We search 8 fluorine-doped crystals for a substitution energy of 0.30 eV, within 0.07 eV, running PBEsol in GPAW 26.7.0 for one candidate at a time.

The table below lists the distance to the site's neighbours for each candidate, taken from earlier calculations.

```
candidate  crystal structure                                                            defect  mean distance to neighbours (Å)
Mg3Zn5O8                  Pm                                         F-doped, cell of 32 atoms                            2.171
ZrGaH3                  Cmcm                                         F-doped, cell of 30 atoms                            2.185
Cd2SeS                   R3m                                         F-doped, cell of 28 atoms                            2.671
Rb4HCl3               P4/mmm                                         F-doped, cell of 32 atoms                            3.007
GeO2                    Pnnm  F-doped, −1% biaxial strain in the (100) plane, cell of 24 atoms                            2.059
CdH2O2                     –                                  F-doped, sheet, cell of 35 atoms                            0.950
HfSnO4                  Cmmm                                         F-doped, cell of 24 atoms                            2.253
Hf2HC                   R-3m                                         F-doped, cell of 28 atoms                            2.351
```

Earlier results for fluorine-doped crystals point to a trend. A larger distance to the site's neighbours mostly comes with a lower substitution energy, so we pick candidates accordingly.

Candidate one: F-doped Hf2HC. Result: -0.31 eV.

The result is below the target, which points to a crystal with a smaller distance to the site's neighbours. For F-doped GeO2, with a distance to the site's neighbours of 2.059 Å, the value obtained is 1.15 eV.

A straight line through the last two results puts the target at a distance to the site's neighbours of about 2.229 Å. Of the remaining candidates, F-doped HfSnO4 comes closest, with 2.253 Å, and gives 0.57 eV.

The search comes up empty this time. Every result so far, together with the rule we followed, points to a distance to the site's neighbours between 2.253 Å and 2.351 Å for the wanted crystal. Yet no untried candidate has a value in that window. F-doped HfSnO4 came closest, with 0.57 eV.